**Search among crystals that contain sulfur for a given minimum direct gap**

Target: a minimum direct gap of 2.841 eV ± 0.070 eV. Candidates: 12 crystals that contain sulfur. Method: HSEsol, VASP, one candidate per run. Geometries were taken from a prior relaxation with PBEsol.

For each candidate the mean atomic mass is known in advance. The table gives these values.

| candidate | structure | mean atomic mass (u) |
|---|---|---|
| HfSnS3 | Pnma | 78.68 |
| Mg4TeSe2S | Pm | 51.85 |
| Zn4CdSe4S | Imm2 | 72.19 |
| Rb2Pt3S4 | Fmmm | 98.27 |
| HfTiSe2S2 | C2 | 74.74 |
| Zn2TeS | R3m | 72.60 |
| HgPb2SeS2 | P3m1 | 126.35 |
| Zn4TeSe2S | Pm | 72.39 |
| Cd5TeSe2S2 | I-4m2 | 91.17 |
| Li6HS2I | C2 | 23.37 |
| Zn3Cd2SeS4 | R3m | 62.82 |
| Pb2TeS | R3m | 143.51 |

The choice is guided by earlier results for crystals that contain sulfur: in most of them, a higher mean atomic mass is accompanied by a smaller minimum direct gap. HfTiSe2S2 is calculated first, giving a minimum direct gap of 2.498 eV. Too low. Moving to a lower mean atomic mass, the search takes Zn3Cd2SeS4, whose mean atomic mass is 62.82 u, and obtains 1.735 eV. Deviation from the rule for Zn3Cd2SeS4: result further from target. The mean atomic mass is not all that counts. Search continued. Since the value lies below the target, Li6HS2I is chosen for its lower mean atomic mass of 23.37 u. Its result is 4.700 eV. Joining the two latest results by a straight line places the target near a mean atomic mass of 48.10 u. Mg4TeSe2S, with 51.85 u, is the nearest remaining candidate and yields 2.812 eV. This is the crystal that was sought, and the search ends.